# Candidates for a given effective hole mass among crystals that contain sulfur

Among 15 crystals that contain sulfur, a crystal with an effective hole mass of 0.87 mₑ, within 0.04 mₑ, is sought. Candidates are calculated one after the other with PBE in VASP 6.6.1.

The minimum direct gap of each candidate, as known from earlier calculations, is listed in the following table.

```
candidate            minimum direct gap (eV)
TiZnCS (R3m)                            1.08
Cd7Te2Se2S3 (Imm2)                      0.35
LaTlSeS (R3m)                           2.39
Zn4Te2SeS (R3m)                         0.38
ZnTl2SiS4 (C2/m)                        1.23
TaAgS3 (R3c)                            1.05
RbNa2S3 (Amm2)                          1.59
MgS (P6_3mc)                            3.36
CdSiCS (P3m1)                           0.66
Ga4Au4TeSe6S (Amm2)                     0.62
HfSO (P2_13)                            3.56
ZnSiS3 (R3c)                            0.43
Ge3Te2S (P-3m1)                         0.37
Sc2GaInS6 (P-3m1)                       0.40
Mn2SO (R-3m)                            1.10
```

Among crystals that contain sulfur, a larger minimum direct gap has mostly been found together with a larger effective hole mass in earlier results. The choice of the next candidate is guided by this. A first calculation was made for TiZnCS, giving 1.04 mₑ. Since the result was too high, CdSiCS was chosen next for its smaller minimum direct gap of 0.66 eV. A value of 0.41 mₑ was obtained. A linear estimate from the last two results places the target near a minimum direct gap of 0.97 eV. The closest remaining candidate is TaAgS3, at 1.05 eV, for which 0.89 mₑ was obtained. The target of 0.87 mₑ is met by this crystal, so the search is ended here.